The search seeks, among 14 crystals that contain sodium, one with a formation energy of −1.23 eV/atom to within 0.10 eV/atom, calculating each candidate in turn with PBE in VASP 6.6.1. The mean atomic mass of each candidate is already known:

| candidate | mean atomic mass (u) |
|---|---|
| Cs2Na2SiO4 (P-1) | 44.9 |
| Na3Mn4Ge4 (I-43m) | 52.7 |
| NaLaZr2O6 (Amm2) | 44.0 |
| K2NaNb3Se9 (P3m1) | 72.7 |
| NaLiSc2Se4 (P4/mmm) | 54.5 |
| NaNdO2 (I4_1/amd) | 49.8 |
| NaLiNb2O6 (R3) | 31.2 |
| NaCd2 (cubic Laves) | 82.6 |
| Na6TaNbO16 (C2) | 27.8 |
| NaLiCu2Te2 (P-3m1) | 68.7 |
| NaAu2 (P6_3/mmc) | 139.0 |
| NaLiCo2O4 (C2/m) | 26.5 |
| Na3SrYSe4 (P-43m) | 62.4 |
| Na3ScI6 (Fm-3m) | 87.5 |

In earlier results for crystals that contain sodium, those with a higher mean atomic mass mostly showed a higher formation energy. Candidates are chosen with this in mind. The first calculation, of NaLiCo2O4, yields −1.40 eV/atom. To raise the result, NaLiNb2O6, with a higher mean atomic mass of 31.2 u, is calculated next: −2.57 eV/atom. The value for NaLiNb2O6 runs against the expected trend, and mean atomic mass alone does not determine the outcome. To raise the result, K2NaNb3Se9, with a higher mean atomic mass of 72.7 u, is calculated next: −0.74 eV/atom. A straight line through the last two results puts the target at a mean atomic mass of about 61.6 u. Of those left, Na3SrYSe4 comes nearest (62.4 u) and gives −1.27 eV/atom. This crystal is therefore the one sought, and the search ends.